Among 11 crystals of space group Amm2, we look for a volume per atom of 27.399 Å³ within 0.600 Å³, computing each candidate with r2SCAN+rVV10 in VASP. The mean atomic mass is already known for every candidate. The table lists it:

\begin{tabular}{lr}
\hline
candidate & mean atomic mass (u) \\
\hline
In4AsP3 & 78.4 \\
Ge2SeS & 64.1 \\
Pb2SeS & 131.4 \\
GaB2N3 & 22.2 \\
Ta2Si3Ge & 86.5 \\
B4AsN3 & 20.0 \\
La2AlGa3Ni2 & 78.9 \\
NbInF8 & 36.0 \\
CrMoO6 & 30.5 \\
Ta2WCN2 & 97.6 \\
RbNaTa2O6 & 56.6 \\
\hline
\end{tabular}

Earlier results indicate that, among crystals of space group Amm2, the volume per atom is mostly larger when the mean atomic mass is higher. We let this guide the search.

The first candidate is Ge2SeS, and its volume per atom comes out as 21.356 Å³. This is too low, so we take a crystal with a higher mean atomic mass next: Ta2Si3Ge, whose mean atomic mass is 86.5 u. It gives 14.883 Å³. The rule of thumb fails for Ta2Si3Ge, so more than the mean atomic mass matters here. We go on with the search. To raise the result, we pick Pb2SeS, whose mean atomic mass is higher at 131.4 u. The calculation gives 27.213 Å³. The result lies within the tolerance. We take this crystal as the answer and end the search.